The aim was to find the share of P replaced by As at which the bulk modulus of SnP (rock salt) reached 63.6 GPa, within 0.5 GPa. This was done with PBE calculations in the unnamed code. Runs were possible at 0, 25, 50, 75 and 100 % and at no intermediate or further settings.

At 75 %, the first run gave 65.9 GPa.

The value was too high. Since one run alone did not show which way to go, a second run followed at 50 %, giving 68.1 GPa.

That step moved away from the target, and a run on the other side, at 100 %, gave 63.7 GPa.

The search was therefore finished, having reached 63.6 GPa within the tolerance.